## Dependence of the Poisson's ratio of ScN (rock salt) on share of Sc replaced by Y

Calculations with r2SCAN+rVV10, performed in VASP 6.6.1, were used to establish at which share of Sc replaced by Y the Poisson's ratio of ScN (rock salt) came to 0.186 within a tolerance of 0.001. Only the settings 0, 25, 50, 75 and 100 % were accessible to the calculations.

Starting at 50 %, the calculation gave a value of 0.196. The value was above the target. To establish the direction of change, a second run was made at 75 %, and it gave 0.197. Reversing the direction, the next run was made at 25 %, where the value was 0.192. Continuing in the same direction, the next calculation was carried out at 0 % and gave 0.186. As this was within the tolerance, the search stopped at that point.

All runs from the preceding account are collected in the table below, in chronological order.

| share replaced (%) | Poisson's ratio |
|---|---|
| 50 | 0.196 |
| 75 | 0.197 |
| 25 | 0.192 |
| 0 | 0.186 |